### Screening crystals of space group I4/mmm that contain oxygen for a given longitudinal speed of sound

Here 9 crystals of space group I4/mmm that contain oxygen are screened for a longitudinal speed of sound of 7.13 km/s, within 0.10 km/s. The longitudinal speed of sound of each candidate is computed separately with r2SCAN in VASP 6.6.1.

Earlier calculations provide the mean nearest-neighbour distance of the candidates. The following table summarises them.

```
candidate,mean nearest-neighbour distance (Å)
FeO,2.0964
Bi2TeO2,2.5638
Ca4Bi2O,2.7138
Zr2N2O,2.0430
Bi2SeO2,2.5164
Ca4As2O,2.5723
Ti2N2O,1.8876
W2S5O,2.1773
Ca4P2O,2.5291
```

Earlier results for crystals of space group I4/mmm that contain oxygen point to a relation between mean nearest-neighbour distance and longitudinal speed of sound. A larger mean nearest-neighbour distance mostly comes with a lower longitudinal speed of sound. The search is guided by this relation.

The first candidate is Bi2SeO2. Its longitudinal speed of sound comes out as 3.61 km/s. Since the result is too low, Ti2N2O is chosen next for its smaller mean nearest-neighbour distance of 1.8876 Å. It yields 8.62 km/s. A straight line through the last two results puts the target at a mean nearest-neighbour distance of about 2.0746 Å. Of the crystals left, FeO comes nearest (2.0964 Å) and gives 6.83 km/s. Line through the last two results: mean nearest-neighbour distance ≈ 2.0614 Å. Nearest candidate left is Zr2N2O at 2.0430 Å. It gives 7.09 km/s. This value is within the tolerance. The search thus ends after four runs with this crystal.